Which of the crystals that contain iron has the volume per atom we want

Here we have 15 crystals that contain iron, and we want the one whose volume per atom is 12.78 Å³, give or take 0.40 Å³. The volume per atom of each candidate gets calculated with SevenNet-l3i5 in SevenNet 0.13.0, one after the other. For every candidate, we already know the mean atomic mass, listed here:

```
candidate            mean atomic mass (u)
MnFe2Ni6Pt3 (Pmm2)                   92.0
FeAsO3 (R3m)                         35.8
FePd2Pt (Pmmm)                      115.9
CeFeSi (P4/nmm)                      74.7
Fe2Pd3Pt3 (P4mm)                    127.0
La2MnFeSi2 (P-4m2)                   74.1
Sr2Fe2O5 (P4/mmm)                    40.8
MnFeAs (P-62m)                       61.9
Mn2Fe2Ni11Pd (Amm2)                  60.9
FeCoB2 (Pmc2_1)                      34.1
Fe8Co7Pt (P4/mmm)                    65.9
MnFe5Co2NiPt (Pm)                    70.6
Fe3NiPtIr (P4mm)                    102.3
Fe3NiB4 (Imm2)                       33.7
Fe2CoSn (F-43m)                      72.3
```

Going by earlier results for crystals that contain iron, those whose mean atomic mass is higher mostly have a volume per atom that is larger. That steers the next pick. We start with FeCoB2, whose volume per atom comes out as 7.86 Å³. This undershoots. The search turns to CeFeSi, whose mean atomic mass is higher at 74.7 u. The result is 18.34 Å³. A linear estimate from the last two results suggests a mean atomic mass of roughly 53.2 u. The nearest remaining candidate is Mn2Fe2Ni11Pd, with 60.9 u, and it gives 11.44 Å³. Drawing a straight line through these two points, the target falls near a mean atomic mass of 63.6 u. Closest among the remaining crystals is MnFeAs (61.9 u), which gives 13.01 Å³. Here we have it: this crystal is the one we wanted.